At which pressure does VMoSi3Ge (Amm2) reach a density of 6.44 g/cm³, within 0.01 g/cm³? We answer this with PBEsol calculations in VASP. Any run has to use one of 0, 1.5, 3 and 4.5 GPa.

Starting at 0 GPa, the calculation yields 6.30 g/cm³. Next comes 1.5 GPa, chosen because pressure raises the density and the value so far is too low. This run gives 6.35 g/cm³.

The linear estimate from the last two runs is about 4.2 GPa. At 4.5 GPa, the nearest setting available, the result is 6.44 g/cm³. This lies within the tolerance of the target, so the search ends after three runs.